### A screen of crystals that contain oxygen by mean nearest-neighbour distance

In this part we want to find which of 14 crystals that contain oxygen has a mean nearest-neighbour distance of 3.23 Å, within 0.02 Å. The mean nearest-neighbour distance is calculated for one candidate at a time with PBE in VASP 6.6.1.

For every candidate the mean atomic mass is already known, and we list it here.

```
candidate,structure,mean atomic mass (u)
MnPd6O8,Fm-3m,55
BaTiSnPbO6,P4_2/mmc,61
TaGaO4,Cmc2_1,52
Ba3Ti2SnO9,Cmmm,51
NaSb3O9,P6/mmm,41
ZrHfO4,P2_1/m,56
HfSi2PbO8,Cmm2,47
Cu2H2SO,Pm,30
MgZrO3,I4/mcm,33
Cu2SeSO8,Amm2,31
BaLiPrTeO6,F-43m,51
Ba4Se3O,Pm-3m,100
LaScTiSnO6,F-43m,45
ZrSO,P2_13,46
```

For crystals that contain oxygen, a higher mean atomic mass usually goes along with a larger mean nearest-neighbour distance, based on earlier results. This helped us choose the next candidate.

The first candidate is ZrHfO4, and its mean nearest-neighbour distance comes out as 2.07 Å. This is lower than we want, so we went to Ba4Se3O, whose mean atomic mass of 100 u is higher. We get 3.24 Å. That is close enough, so this is the one.